Using r2SCAN+rVV10 in the unnamed code, we calculate the volume per atom of 11 crystals of space group R-3 in sequence until one reaches 28.1 Å³ within 0.7 Å³.

Each candidate's mean atomic mass, known in advance, is given in the table.

```
candidate  mean atomic mass (u)
ZrZnO3                       41
ZnSnO3                       46
CrSiTe3                      93
Al2O3                        20
NiAuF6                       46
CaPbO3                       59
La2HfPbO6                    76
AgBiP2Se6                    85
Na2TaNbO6                    42
ZnFeC2O6                     24
La2SnPbO6                    70
```

Earlier results for crystals of space group R-3 show that a higher mean atomic mass mostly goes with a larger volume per atom, which guides the choice of candidates.

First, AgBiP2Se6 is calculated, yielding 25.7 Å³. Too low: the next candidate needs a higher mean atomic mass. CrSiTe3, at 93 u, yields 27.9 Å³. This crystal meets the target of 28.1 Å³ within the tolerance, so the search stops here.